The question was at which biaxial strain in the (001) plane the in-plane stress of MnGa2FeF10 (C2/m) comes to -3.3 GPa, within 0.4 GPa. We answered it with MACE-MPA-0 calculations in MACE. The calculations are limited to -3, -1.5, +1.5 and +3 %.

At -3 %, the first calculation gave -4.2 GPa. So far the result is too low. It is known that more stretching needs more tensile stress. The search therefore moves to +1.5 %. There the value is 1.8 GPa.

The target falls between the values at -3 % and +1.5 %. A run at the intermediate setting -1.5 % gave -2.0 GPa. The search ends without a suitable setting. The neighbouring settings -3 % and -1.5 % bracket the target of -3.3 GPa. Both results lie outside the tolerance. The nearer result is -4.2 GPa, obtained at -3 %. Linear interpolation places the target at about -2.4 %.